**A target lattice parameter a among crystals with the rock-salt structure**

This record follows a search through 12 crystals with the rock-salt structure for a lattice parameter a of 5.91 Å, within 0.09 Å. Each candidate is calculated in turn with revPBE, using the unnamed code.

The following table lists the known mean atomic mass of each candidate.

| candidate | mean atomic mass (u) |
|---|---|
| CdO | 64.20 |
| TaC | 96.48 |
| TlBr | 142.14 |
| MnO | 35.47 |
| CaO | 28.04 |
| SnSb | 120.23 |
| InTe | 121.21 |
| LaTe | 133.25 |
| NbC | 52.46 |
| PbTe | 167.40 |
| LaSe | 108.94 |
| TiH | 24.44 |

We rely on a trend seen in earlier results for crystals with the rock-salt structure. Those with a higher mean atomic mass mostly have a larger lattice parameter a.

The first candidate is TlBr, whose lattice parameter a comes out at 6.95 Å. Since the result exceeds the target, the next choice is TaC, whose mean atomic mass of 96.48 u is lower. It yields 4.49 Å. The last two results, joined by a straight line, suggest a mean atomic mass of about 122.84 u. Among those left, InTe (121.21 u) is closest. The result is 6.35 Å. From a linear estimate based on the last two results, the target should lie at a mean atomic mass of roughly 115.36 u. We take SnSb, whose mean atomic mass of 120.23 u is nearest, and get 6.23 Å. The value is too high, which points to a lower mean atomic mass. The next choice, LaSe at 108.94 u, yields 6.15 Å. The search ends here without a match. Judging by the results so far and the rule that guided the search, the crystal we are looking for should have a mean atomic mass between 96.48 u and 108.94 u, but none of the candidates not yet computed falls in that range. The closest result came from LaSe, at 6.15 Å.